The goal is a uniaxial stress of 1.0 GPa for In6Se7 (P2_1/m), within 0.1 GPa, by adjusting the strain along [100] under uniaxial stress. The runs below were done with PBEsol in the unnamed code. Of all the settings one might want, only -2, -1, +1 and +2 % can actually be computed.

The first run, at −2 %, gives −1.1 GPa. Here it helps to recall that more stretching needs more tensile stress. The value is currently too low, so the next run uses +1 % and gives 0.5 GPa. The linear estimate from the last two runs is about +1.9 %. The nearest setting I can use is +2 %, and it gives 1.0 GPa. This result is close enough to 1.0 GPa, and the search ends after three runs.